**Selecting among crystals of space group I4mm by density**

Calculations with MACE-MPA-0 in MACE 0.3.16 are used to find, among 11 crystals of space group I4mm, one whose density is 5.539 g/cm³ within 0.200 g/cm³. Candidates are taken one at a time.

Each candidate is listed below together with its mean atomic mass, which is already known.

| candidate | mean atomic mass (u) |
|---|---|
| ZrHfPb3O7 | 83.6 |
| LuNiPtSi2 | 97.0 |
| Zn2FeRu3Si2 | 68.2 |
| YScInN3 | 48.5 |
| LaAl3Au | 83.4 |
| HfMoO5 | 50.6 |
| CaLaInO4 | 51.1 |
| SrLaInO4 | 57.9 |
| Ca4BiAsO | 65.7 |
| CeCo2SiGe | 71.7 |
| HfTiMoN3 | 60.7 |

The choice is guided by earlier results for crystals of space group I4mm: within that group, those with a higher mean atomic mass mostly show a higher density.

1. The first calculation, for LaAl3Au, yields 6.603 g/cm³.
2. The result is above the target, which points to a crystal with a lower mean atomic mass. CeCo2SiGe, whose mean atomic mass is 71.7 u, gives 7.540 g/cm³.
3. With CeCo2SiGe the result moves the wrong way, so the mean atomic mass is only a rough guide. The search continues from here. Since the result exceeds the target, SrLaInO4 is chosen next for its lower mean atomic mass of 57.9 u. Its value is 6.145 g/cm³.
4. On a straight line through the two latest results, the target corresponds to a mean atomic mass of about 51.9 u. Among the remaining candidates CaLaInO4 is nearest, with 51.1 u. Its value is 5.577 g/cm³.

The search therefore ends here, after four runs, with this crystal as the answer.